Which thickness of a film with (11-20) faces brings the minimum direct gap of ZnSe (R3m) to 3.44 eV, within 0.03 eV? Calculations with HISS, done in the unnamed code, settle this. The structures used here come from a relaxation with HSE06. That step came first. Calculations can be done at 4, 6, 8 and 10 Å and at no other setting.

Start at 6 Å. The run gives 3.51 eV.

The value so far is too high. A second run follows at 8 Å, to see which way to go. Result: 3.43 eV. The target 3.44 eV is met within the tolerance. The search ends here.